Finding a target maximum zone-centre phonon frequency without LO shift among crystals that contain cadmium

The task is to find, among 9 crystals that contain cadmium, one whose maximum zone-centre phonon frequency without LO shift is 279.7 cm⁻¹ within 20.0 cm⁻¹. The maximum zone-centre phonon frequency without LO shift comes from SevenNet-0 calculations in SevenNet, run for one candidate at a time. Here is the mean atomic mass for all candidates, which was known beforehand.

| candidate | mean atomic mass (u) |
|---|---|
| ZnCd2CuO4 (Pm) | 52.22 |
| ZnCd2HgSe4 (P3m1) | 100.83 |
| Cd5Te4Se (R3m) | 115.14 |
| MgZn2CdTe4 (Cm) | 97.23 |
| Mg2ZnCd2Te5 (R3m) | 97.68 |
| InCd3 (Cu3Au type) | 113.01 |
| Ba3Cd3SiGe2 (R32) | 102.51 |
| Sc2Al3InCd3O12 (Cm) | 38.80 |
| SrCaCd2O4 (P4/mmm) | 52.06 |

Among crystals that contain cadmium, a higher mean atomic mass has mostly gone with a lower maximum zone-centre phonon frequency without LO shift in earlier results, so the next candidate is chosen accordingly. For Cd5Te4Se, the first candidate, the result is 161.7 cm⁻¹. Too low. The next candidate is MgZn2CdTe4, whose mean atomic mass is lower at 97.23 u, and it gives 254.9 cm⁻¹. To bring the value up, the next candidate has a lower mean atomic mass: SrCaCd2O4 (52.06 u). The result is 543.3 cm⁻¹. The result is above the target, so I moved to a crystal with a higher mean atomic mass, namely ZnCd2CuO4 at 52.22 u. It gives 489.3 cm⁻¹. No hit this time. The computed values point to a mean atomic mass between 52.22 u and 97.23 u for the crystal we are after, and no remaining candidate sits in that range. MgZn2CdTe4 came closest with 254.9 cm⁻¹.